This section finds the biaxial strain in the (0001) plane at which CoCuPd (P-3m1) has a density of 9.942 g/cm³, within 0.020 g/cm³. The runs use SevenNet-0 in SevenNet. The available runs are limited to -1.5, -0.75, 0, +0.75 and +1.5 %.

The search starts at 0 %. This gives 9.729 g/cm³. The result so far is too low. Since stretching a crystal usually lowers its density, the next setting is -0.75 %. It gives 9.838 g/cm³. A straight line through the last two runs reaches the target at about -1.47 %. The nearest setting available is -1.5 %. It gives 9.952 g/cm³. This is within the tolerance. The search ends here.